# Tuning the lattice parameter c of Sn2Pb3Te3Se2 (I4mm) through the pressure

We want the lattice parameter c of Sn2Pb3Te3Se2 (I4mm) to equal 30.6889 Å, within 0.0700 Å. The setting we vary is the pressure. Each run is a PBE calculation in VASP. Only the following settings can be chosen for a run: 0, 2, 4 and 6 GPa.

Our starting point is 2 GPa. There the calculation gives 31.4509 Å. The current value is too high. Here the physics helps, since pressure usually shortens the lattice parameters. The next setting is therefore 4 GPa. It gives 31.0342 Å. The last two runs define a straight line. That line hits the target near 5.7 GPa. We run at 6 GPa, the nearest setting, and obtain 30.7041 Å. The result is close enough to the target of 30.6889 Å. We can stop the search now.